For TiFe2 (P6_3/mmc), we search for the biaxial strain in the (11-20) plane that brings the density to 7.62 g/cm³, allowing a deviation of 0.02 g/cm³. All runs use PBEsol in VASP. Only the following settings are available for runs: -2, -1, 0, +1 and +2 %.

We begin at 0 % and obtain 7.47 g/cm³. Our current result is too low. We know that stretching a crystal usually lowers its density, and this tells us to move to -2 %. There the value is 7.63 g/cm³. That is within the tolerance, and the search is complete.